Calculations with r2SCAN in VASP 6.6.1 were run for SrRuO3 (I4/mcm) to find the pressure giving a volume per atom of 11.995 Å³, within 0.010 Å³. Runs could be carried out only at 0, 1.5, 3 and 4.5 GPa.

Starting at 0 GPa, the calculation returned 12.189 Å³. So far the value had been too high. It is established that pressure lowers the volume per atom, so 3 GPa was chosen for the next run, and it gave 12.001 Å³. This met the requirement, and no further runs were made.